Which of 16 crystals that contain cobalt has a quasiparticle mass enhancement of 1.6, within 0.1? We answer this by calculating the quasiparticle mass enhancement with PBEsol+DMFT in w2dynamics 1.1.5 on the bands of Quantum ESPRESSO 7.5, one candidate after the other. Before these calculations, the structures had been relaxed with r2SCAN. The DMFT results are for the paramagnetic state at 600 K.

We start from the maximum instantaneous d-shell moment of the candidates, taken from earlier calculations and collected in the table below.

```
candidate,max. instantaneous moment of a d shell (μB)
CoSi (NiAs type),1.33
CoW (CsCl type),1.59
Co4CuPt3O8 (R-3m),1.05
LiCo2Si (Heusler),1.33
ZrFeCo (Imma),2.07
Co3C (R-3c),1.52
Ca2Co2O5 (P4/mmm),2.32
CoNi3Cu4 (R3m),1.65
ZrCoBC (P4/nmm),1.41
VCo (CsCl type),1.99
Al7Co3Ni2Pt2 (P2/m),1.36
Co3InN (Pm-3m),1.50
Al3Co2Ag (P4/mmm),1.32
Co3Ni3Ru (R3m),1.69
Al8Co (I4/mmm),1.39
CrCo10W (Cm),2.07
```

Among crystals that contain cobalt, a larger maximum instantaneous d-shell moment has mostly gone with a larger quasiparticle mass enhancement in earlier results, and the search uses this to choose the next candidate.

The search begins with CoW, whose quasiparticle mass enhancement is 1.9.

That is too high, so the next candidate has a smaller maximum instantaneous d-shell moment: Co3InN, with 1.50 μB. It gives 2.2.

Against the rule of thumb, Co3InN takes us further from the target. Clearly other factors matter besides the maximum instantaneous d-shell moment, so the search continues. Since the value is too high, we pick Al3Co2Ag, whose maximum instantaneous d-shell moment is smaller at 1.32 μB. The calculation gives 1.4.

The linear estimate from the last two results is a maximum instantaneous d-shell moment of about 1.36 μB. We take Al7Co3Ni2Pt2, the nearest candidate left with 1.36 μB, and obtain 1.6.

Its result is within the tolerance, so the search stops here with this crystal as the answer.